Screening crystals that contain phosphorus by density

I look among 16 crystals that contain phosphorus for one with a density of 4.769 g/cm³ within 0.200 g/cm³, calculating each candidate in turn with rev-vdW-DF2 in CP2K.

I already have the mean atomic mass for every candidate, as listed here.

| candidate | mean atomic mass (u) |
|---|---|
| GaIn3Sb2P2 (R3m) | 90.0 |
| GaIn2P3 (Imm2) | 65.4 |
| Al5InP6 (P3m1) | 36.3 |
| CaCuP (P6_3/mmc) | 44.9 |
| GaBP2 (R3m) | 35.6 |
| GaB3P2N2 (Cm) | 24.0 |
| Al2B2PN3 (Pmm2) | 18.6 |
| Al3SbAsP (P3m1) | 51.4 |
| K4HgP2 (R-3m) | 59.8 |
| PtP2 (Pa-3) | 85.7 |
| Hf2P3I3 (Pm) | 103.8 |
| GaInAsP (Pmm2) | 72.6 |
| Ti2PN (R-3m) | 35.2 |
| CdPSe3 (R-3) | 76.1 |
| Al2PN (P-6m2) | 24.7 |
| RuAsP (Pmn2_1) | 69.0 |

I chose candidates with this in mind: among crystals that contain phosphorus, earlier results show that the density is mostly higher where the mean atomic mass is higher.

My first calculation is for CaCuP and gives 4.031 g/cm³.

The result is too low. I move to a higher mean atomic mass and try Al3SbAsP (51.4 u), which gives 3.479 g/cm³.

The result for Al3SbAsP moved away from the target, against the rule of thumb, so the mean atomic mass is not all that counts. I continue the search. Since the value is below the target, I choose GaInAsP, whose mean atomic mass is higher at 72.6 u. Its result is 4.811 g/cm³.

This crystal meets the target of 4.769 g/cm³, which ends the search.